## Biaxial strain in the (0001) plane and the density of CsMnI3 (P6_3/mmc)

At which biaxial strain in the (0001) plane does the density of CsMnI3 (P6_3/mmc) come to 4.42 g/cm³, within 0.01 g/cm³? I used r2SCAN calculations in VASP to find out. The answer has to come from runs at 0, +1, +2 and +3 %, as I cannot run at any other setting.

I started at 0 %, which gives 4.57 g/cm³. The current value is too high. From physics, stretching a crystal usually lowers its density. The next setting is therefore +1 %, and there the value is 4.50 g/cm³.

Taking the last two runs and joining them by a straight line gives about +2.1 % for the target. Running +2 %, the closest available, gives 4.42 g/cm³. That result lies close enough to the target of 4.42 g/cm³, and the search stops after three runs.